Searching crystals that contain hafnium for a target formation energy

This part of the data set looks for a crystal among 16 crystals that contain hafnium whose formation energy is −0.9525 eV/atom, to within 0.1000 eV/atom. Candidates are calculated one after the other with PBEsol in VASP. The following table lists the candidates together with their mean nearest-neighbour distance, which earlier calculations had already provided.

| candidate | mean nearest-neighbour distance (Å) |
|---|---|
| ZrHfTi2N4 (Cm) | 2.1390 |
| HfMoP2 (Imm2) | 2.4826 |
| HfBeSi (P6_3/mmc) | 2.3392 |
| HfAl2CN2 (I4/mmm) | 1.9922 |
| Hf5CuSn3 (P6_3/mcm) | 2.7829 |
| SrZrHfPbO6 (F-43m) | 2.2249 |
| Hf2TiCN2 (Pm) | 2.1997 |
| Hf6AlSn (Pm-3) | 2.7958 |
| HfTi2SiS8 (Pmma) | 2.3585 |
| Ba4Zr2HfPbO12 (I4/mmm) | 2.2519 |
| ZrHfTiGeO8 (I-4) | 1.8675 |
| Zr2HfN3 (C2/c) | 2.2478 |
| Hf2NbVO8 (C222) | 1.9938 |
| Sr2HfPbO6 (C2/m) | 2.1558 |
| HfCu2WO6 (R-3) | 1.9601 |
| Ca2HfSnO6 (Pmm2) | 2.0716 |

For crystals that contain hafnium, earlier results show that the mean nearest-neighbour distance and the formation energy mostly rise together, with a larger mean nearest-neighbour distance usually meaning a higher formation energy. This pattern guided which candidates were tried.

For HfTi2SiS8, the first crystal tried, the result is −1.0804 eV/atom. The value falls short, so HfMoP2 is calculated next, as its mean nearest-neighbour distance of 2.4826 Å is larger. This gives −1.0097 eV/atom. This crystal is therefore the one the search was looking for, found after two runs.